Matching a required maximum gap near the Fermi level within point defects in crystals that contain tin

Candidates: 12 point defects in crystals that contain tin. The maximum gap near the Fermi level of each is calculated in turn with PBEsol in VASP until one reaches 1.6 eV within 0.1 eV.

For each candidate, distance to the site's neighbours is already available from earlier calculations:

```
candidate   crystal structure                                            defect  mean distance to neighbours (Å)
Hf2CoAuSn2                R3m                        Fe-doped, cell of 24 atoms                           2.6090
Pt2SnS6                     –                 Br-doped, sheet, cell of 27 atoms                           2.8761
Si5SnN8                    Pm                                           6.25% O                           1.6916
GeSnSb4Te8                  –                 Bi-doped, sheet, cell of 28 atoms                           3.0740
RbKSn2O3                 R-3m  12.5% Sb, +1% biaxial strain in the (0001) plane                           2.0062
TiPtSn           half-Heusler                        Hf-doped, cell of 24 atoms                           2.6955
SnS2                    Fd-3m                                          12.5% Al                           2.4379
ZnAg2SnS4                 I-4                        Ge-doped, cell of 32 atoms                           2.2538
Cs2SnI6                 Fm-3m                        Ga-doped, cell of 36 atoms                           2.7774
Ba2TiSnO6                P4mm                                           8.33% F                           2.2260
SnO2                 P4_2/mnm                         Y-doped, cell of 24 atoms                           2.2048
Na2WSnO6                  R-3                        Nb-doped, cell of 40 atoms                           1.9638
```

Earlier results for point defects in crystals that contain tin show that a larger distance to the site's neighbours mostly goes with a smaller maximum gap near the Fermi level. This guides the choice among point defects in crystals that contain tin. The first candidate is Ge-doped ZnAg2SnS4, with a maximum gap near the Fermi level of 0.5 eV. The last value is too low. Moving to a smaller distance to the site's neighbours, the next candidate is Si5SnN8 with 6.25% O, with 1.6916 Å. It gives 1.6 eV. The target of 1.6 eV is met by this crystal, and the search stops here.